The target is a mean nearest-neighbour distance of 2.549 Å for MnCdAsCl (R3m), with a tolerance of 0.001 Å. The biaxial strain in the (10-10) plane is varied between runs, each calculated with PET-OMat-S in UPET 0.3.1. At settings other than -2, -1, 0, +1 and +2 %, no runs could be done.

The search begins at 0 %, where the result is 2.553 Å. It is known that stretching a crystal usually moves its atoms apart. With the current value too high, the search therefore moves to -1 %, where the result is 2.549 Å. The result therefore agrees with the target of 2.549 Å within the tolerance, and no further run is needed.